Target density of states near the Fermi level of TaSiAs (P4/nmm) and the thickness of a film with (100) faces that yields it

We search for the thickness of a film with (100) faces at which the density of states near the Fermi level of TaSiAs (P4/nmm) reaches 0.65 states/eV per atom within 0.02 states/eV per atom, using PBEsol calculations in VASP. The available settings are limited to 5.2, 7, 8.7 and 10.4 Å.

At 5.2 Å, the first calculation yields 0.86 states/eV per atom.

The result at the extreme setting exceeds the target, which leaves settings on a single side. Of these, 8.7 Å is the next to run, and it returns 0.49 states/eV per atom.

The runs at 5.2 Å and 8.7 Å fall on either side of the target. We choose 7 Å, between them, and find 0.64 states/eV per atom.

This value is within the tolerance, which ends the search.

We summarize all of these runs in the table below, listed in the order in which they ran.

```
thickness (Å)  DOS within 0.2 eV of the Fermi level (states/eV per atom)
5.2                                                                 0.86
8.7                                                                 0.49
7                                                                   0.64
```